We determine the pressure at which the band gap of W2SeS3 (Cm) reaches 0.724 eV to within 0.010 eV, using PBE+D3(BJ) calculations performed with VASP 6.6.1. Calculations could be carried out only at 0, 1, 2, 3 and 4 GPa.

We begin at 0 GPa, which gives 0.887 eV.

A result that is too high at the outermost setting leaves only one direction open. The subsequent run therefore used 1 GPa, for which the value was 0.818 eV.

A linear estimate from the last two runs gives about 2.4 GPa. The nearest setting that can be used is 2 GPa, yielding 0.762 eV.

From a linear estimate through the last two points, the target is expected near 2.7 GPa. We therefore run at 3 GPa, the closest available setting, and obtain 0.717 eV.

The result agrees with the target of 0.724 eV within the tolerance, which concludes the search.

A summary of all runs, arranged in the order in which they were made, is provided below.

| pressure (GPa) | band gap (eV) |
|---|---|
| 0 | 0.887 |
| 1 | 0.818 |
| 2 | 0.762 |
| 3 | 0.717 |